The question here is the biaxial strain in the (0001) plane at which Ga4TeSe2S (P3m1) attains a band gap of 0.92 eV, within 0.03 eV, and it is answered by calculations with r2SCAN in GPAW. The crystal structures had been relaxed with PBE+D3(BJ) before these calculations. Runs could be performed at -4.5, -3, -1.5 and 0 % and at no other settings.

Starting at 0 %, the value obtained is 1.02 eV.

With the first run placed at the extreme end of the range and its result too high, the search could only move in one direction. -1.5 % was therefore tried next, giving 0.91 eV.

That result is within the tolerance, and no further runs were needed.